Question: at which pressure does the lattice parameter c of In2SeS (P6_3mc) reach 16.4661 Å, within 0.0400 Å? Calculations with PBE+D3(BJ) in VASP answer it. Calculations can be done at 0, 1, 2 and 4 GPa and at no other settings.

The search starts at 1 GPa, which gives 16.2107 Å. Because pressure usually shortens the lattice parameters, a value that is too low points to 0 GPa as the next setting. It gives 16.4918 Å. This is within tolerance of the target, so the search ends. By interpolation between runs, the value 16.4661 Å falls at about 0.09 GPa.